Matching a set mean nearest-neighbour distance within a group of crystals that contain phosphorus

This search covers 11 crystals that contain phosphorus. The goal is a mean nearest-neighbour distance of 2.427 Å, within 0.009 Å. Candidates are calculated one at a time with PBEsol in VASP. The following table gives the known mean atomic mass of every candidate.

| candidate | structure | mean atomic mass (u) |
|---|---|---|
| GaIn2BiP2 | P3m1 | 95.0 |
| Al2In4SbP5 | Pm | 65.8 |
| Ag2BiPS4 | C2/m | 73.0 |
| Ga5InAs5P | P1 | 72.4 |
| BaPd2P2 | P4/mmm | 82.4 |
| Al3Ga3SbAs3P2 | P31m | 58.2 |
| TiSnP2N6 | Imm2 | 31.3 |
| AlIn3P4 | P-43m | 61.9 |
| InPt2P | Pmn2_1 | 134.0 |
| Al6AsP5 | P3m1 | 32.6 |
| Al2AsP | Pm | 40.0 |

Earlier results for crystals that contain phosphorus show a trend. Those with a higher mean atomic mass mostly have a larger mean nearest-neighbour distance. We use this to choose the next candidate. Al6AsP5 is calculated first. Its mean nearest-neighbour distance is 2.374 Å. We are below the target. Next is Al3Ga3SbAs3P2, with a higher mean atomic mass of 58.2 u. Its result is 2.420 Å. This is the crystal we were looking for. The search stops here.